**Setting the strain normal to the plane of Ga5As4P (I-4) by biaxial strain in the (001) plane**

Target: a strain normal to the plane of 0.66 % ± 0.10 % for Ga5As4P (I-4). Setting varied: biaxial strain in the (001) plane. Method: WC in GPAW. Runs are available only at -1.5, -0.75, +0.75 and +1.5 %.

We begin at +0.75 % and obtain -0.71 %. Because a crystal that is stretched in a plane usually gets thinner across it, a value that is too low calls for a move toward -1.5 %. That run gives 1.40 %.

The last two results, joined by a straight line, point to about -0.71 %. We run the nearest available setting, -0.75 %, and obtain 0.70 %. This meets the target: at -0.75 %, the value is 0.70 %, after three runs.